Search over the biaxial strain in the (0001) plane for a desired strain normal to the plane of Si2GeC (P3m1)

We want to find the biaxial strain in the (0001) plane at which Si2GeC (P3m1) has a strain normal to the plane of 0.56 %, allowing a tolerance of 0.10 %. The calculations use PBE in Quantum ESPRESSO. The calculations are restricted to the following settings: -3, -1.5, +1.5 and +3 %.

Starting at +3 %, we obtain -0.95 %. With the value too low, the choice of the next setting follows from the fact that a crystal that is stretched in a plane usually gets thinner across it. Accordingly, -1.5 % is tried next, and it yields 0.56 %. The result is close enough to the target of 0.56 %, and the search stops after two runs.